We seek, among 12 crystals of space group P-62m, one with a volume per atom of 16.12 Å³ (tolerance 1.00 Å³). Candidates are calculated one by one with PBE in VASP. The table gives the known mean atomic mass of each candidate.

```
candidate  mean atomic mass (u)
Si5F                         27
ZrAl3B3N                     27
Rb2Ag3                       99
NbH                          47
Ho2Sb2N                     117
Nd3Si2I                     103
Al5As                        35
Al5Cu                        33
RuSi6                        39
GaS5                         38
Mg3Sn2N2                     48
Ti2BN3                       25
```

Earlier results suggest that, for crystals of space group P-62m, a higher mean atomic mass usually comes with a larger volume per atom, so we choose accordingly.

The calculation for ZrAl3B3N, taken first, gives 12.33 Å³.

Too low. We therefore take RuSi6, whose mean atomic mass is higher (39 u), and obtain 15.75 Å³.

The result agrees with the target of 16.12 Å³ within the tolerance, so this is the crystal sought.